### Which value of the biaxial strain in the (0001) plane gives NaInSe2 (R-3m) the wanted transverse speed of sound

The aim was a transverse speed of sound of 2.281 km/s for NaInSe2 (R-3m), within 0.005 km/s, by varying the biaxial strain in the (0001) plane. Calculations used PBEsol in Quantum ESPRESSO 7.5. Only -3.6, -2.4, -1.2 and 0 % are available as settings for the runs.

We started at 0 %. This gives 2.213 km/s. The first run, at one end of the range of settings, gave a value below the target. All remaining settings lay on one side of it. We therefore ran -1.2 % next, which gave 2.251 km/s. The linear estimate is -2.1 %. The nearest setting we can use is -2.4 %. It gives 2.284 km/s. The result is close enough to 2.281 km/s, so no further runs were needed.

The table below lists all runs in the order in which they were made.

| strain (%) | transverse speed of sound (km/s) |
|---|---|
| 0 | 2.213 |
| -1.2 | 2.251 |
| -2.4 | 2.284 |